Finding the wanted bulk modulus among crystals that contain caesium

I search 14 crystals that contain caesium for a bulk modulus of 16.80 GPa, within 0.90 GPa. Each candidate gets its own PET-MAD-S 1.6 calculation in UPET.

From earlier calculations, the candidates have the following values of mean nearest-neighbour distance.

| candidate | mean nearest-neighbour distance (Å) |
|---|---|
| Cs2CuBiCl6 (P4/mmm) | 2.7814 |
| Cs2RbBiH6 (Fm-3m) | 2.4796 |
| CsScBr2Cl (P4/mmm) | 2.8598 |
| CsW2N6 (Fd-3m) | 2.1578 |
| CsBr (CsCl type) | 3.7450 |
| CsGeI2F (P4/mmm) | 2.8607 |
| CsScCl3 (cubic perovskite) | 2.7781 |
| CsHg4As3 (P4/mmm) | 2.8957 |
| CsLaMoO5 (P4/nmm) | 2.0745 |
| Cs4Br3Cl (Cmmm) | 3.6723 |
| CsSrBrCl2 (P4mm) | 3.0509 |
| Cs2Pt3S4 (Fmmm) | 2.6574 |
| Cs2AuPCl6 (P4/mmm) | 2.6781 |
| CsPbCl2F (Cmmm) | 2.8361 |

Earlier results for crystals that contain caesium show that those with a larger mean nearest-neighbour distance mostly have a lower bulk modulus, and I use that to guide the choice.

My first calculation is for CsScCl3 and gives 37.70 GPa. The value is too high. Next is CsSrBrCl2, with a larger mean nearest-neighbour distance of 3.0509 Å, and it gives 17.25 GPa. It falls within the tolerance, so this crystal is the one, found after two runs.